We look for the biaxial strain in the (001) plane at which C (diamond) has a density of 3.40 g/cm³, within 0.01 g/cm³. All runs use PBEsol in ABINIT. The available settings are limited to -2.4, -1.2, 0, +1.2 and +2.4 %.

Starting at -1.2 % gives 3.62 g/cm³. It is known that stretching a crystal usually lowers its density. With the value too high, the next setting is +1.2 %, and it gives 3.47 g/cm³. A linear estimate from the last two runs puts the target near +2.3 %. We run at +2.4 %, the closest available setting, and get 3.40 g/cm³. This is within tolerance of the target, so the search ends.

All runs described above, in the order made:

\begin{tabular}{lr}
\hline
strain (\%) & density (g/cm³) \\
\hline
-1.2 & 3.62 \\
1.2 & 3.47 \\
2.4 & 3.40 \\
\hline
\end{tabular}